I sought the share of Sc replaced by Zr at which the density of states near the Fermi level of ScRuP (P-62m) comes to 0.515 states/eV per atom with a tolerance of 0.001 states/eV per atom, running LDA calculations in SIESTA 5.4.2 at several settings. Calculations are available only at the following settings: 0, 33.3, 66.7 and 100 %.

At 33.3 %, the starting point, the result is 0.455 states/eV per atom. The result falls short of the target. To learn which way to proceed, I ran a second calculation at 0 %, with the result 0.366 states/eV per atom.

A linear estimate from the last two results places the target near 56 %. I therefore ran at 66.7 %, the closest setting available, which gives 0.513 states/eV per atom. Since the last change brought the value closer but not close enough, I went further, to 100 %, where the result is 0.515 states/eV per atom. That is close enough to 0.515 states/eV per atom, and the search is complete.